### Matching a wanted elastic constant C44 within crystals that contain hafnium

Target: an elastic constant C44 of 95.33 GPa, with a tolerance of 6.00 GPa, from a pool of 12 crystals that contain hafnium. We calculate candidates one by one with PBEsol in the unnamed plane-wave code. We already have the volume per atom for all candidates from earlier calculations. Here they are.

```
candidate           volume per atom (Å³)
MgHfO3 (R3c)                       11.33
Mg2HfGeSe6 (R3)                    23.10
Sr2ZrHfO6 (P4/mmm)                 13.96
HfNbC (R3m)                        14.84
Hf4TiN5 (I4/mmm)                   11.06
HfTi2CN2 (I4/mmm)                  10.35
SrHfP2 (R-3m)                      21.86
HfVWC3 (P3m1)                      10.34
Hf2AlCu (P4/mmm)                   17.15
NaHf2BiO6 (R3)                     13.30
HfAlWC (P-6m2)                     14.43
HfTiZn2O6 (R3)                     10.79
```

In earlier results for crystals that contain hafnium, the elastic constant C44 was mostly lower where the volume per atom was larger. This tells us which candidate to try next.

The first calculation, for Sr2ZrHfO6, gives an elastic constant C44 of 77.56 GPa.

Since that is too low, we choose NaHf2BiO6, with a smaller volume per atom of 13.30 Å³, and obtain 71.26 GPa.

Against the rule of thumb, NaHf2BiO6 landed further from the target. The volume per atom clearly is not the whole story, so we keep going. Since that is too low, we choose MgHfO3, with a smaller volume per atom of 11.33 Å³, and obtain 95.58 GPa.

This is the crystal we were after, found after three runs.